# Finding a crystal with a given formation energy among crystals of space group Cm that contain sulfur

The goal is a formation energy of -0.989 eV/atom, within 0.030 eV/atom. The candidates are 12 crystals of space group Cm that contain sulfur. We compute them one by one using PBE+D3(BJ) in VASP 6.6.1.

First, the known values. Earlier calculations give each candidate's volume per atom, as listed here.

| candidate | volume per atom (Å³) |
|---|---|
| Bi3SbTe3Se2S | 30.075 |
| MoSeS | 18.513 |
| Bi3Sb3Te6SeS2 | 30.012 |
| Mo4Te3SeS4 | 20.113 |
| TaWS4 | 17.898 |
| Hf2SnSe3S3 | 23.503 |
| TiSn2Se5S | 23.539 |
| Bi2Sb2Te4SeS | 30.142 |
| TaW3S8 | 17.550 |
| Cd2SbPS6 | 22.753 |
| Hf2Sn2Se5S3 | 24.120 |
| Ta2WMoS8 | 18.060 |

For crystals of space group Cm that contain sulfur, a larger volume per atom mostly goes with a higher formation energy. That is what earlier results show. So it guides which candidate we pick.

We calculate MoSeS first and get -0.842 eV/atom. The value is above the target. Next comes a crystal with a smaller volume per atom: TaW3S8, at 17.550 Å³. Its result is -1.000 eV/atom. This is close enough to -0.989 eV/atom. So this crystal is the one we wanted.